# Searching among crystals of space group P4_322 for a given volume per atom

The task: find which of 8 crystals of space group P4_322 reaches a volume per atom of 14.77 Å³, within 0.90 Å³, calculating one candidate at a time with PBE in the unnamed code.

The candidates and their known mean atomic mass are as follows:

```
candidate,mean atomic mass (u)
InAs,95
C,12
BN,12
As,75
Ge,73
Be,9
BeS,21
B,11
```

Among crystals of space group P4_322, a higher mean atomic mass mostly goes with a larger volume per atom, according to earlier results. The search uses this.

The first candidate is C, with a volume per atom of 5.91 Å³. The value is too low, so Ge is tried next for its higher mean atomic mass of 73 u. It gives 27.79 Å³. This is more than the target, which points toward a lower mean atomic mass. BeS, with 21 u, gives 14.66 Å³. That meets the target of 14.77 Å³, and the search stops after three runs.